### Search for a target density among crystals that contain selenium

Calculations with LDA in the unnamed plane-wave code are used to identify, among 10 crystals that contain selenium, a crystal with a density of 8.94 g/cm³, within 0.10 g/cm³. Candidates are taken one at a time. For each candidate, the mean atomic mass is known in advance. The values are:

| candidate | mean atomic mass (u) |
|---|---|
| HfSeS (P6_3mc) | 96.5 |
| FeRuSe4 (P2/m) | 78.8 |
| MgZn4CdSe6 (P3m1) | 72.7 |
| Zn2Cd2Te3Se (R3m) | 102.2 |
| ZnCd2Te2Se (Imm2) | 104.1 |
| TaSe2 (P6_3/mmc) | 113.0 |
| Mg4Bi2Se (P4/mmm) | 84.9 |
| ZnPt2Se3 (P-3m1) | 115.4 |
| Ta2SeS3 (P3m1) | 89.5 |
| TaNbW2Se4S4 (P-6m2) | 90.5 |

Earlier results for crystals that contain selenium show that a higher mean atomic mass mostly goes with a higher density. This tendency guided the choice of candidates.

For the first candidate, HfSeS, the density comes out as 7.34 g/cm³.

To raise the result, a candidate with a higher mean atomic mass is selected: TaSe2 (113.0 u), giving 8.96 g/cm³.

Its value lies within the tolerance, and it is thus the crystal sought.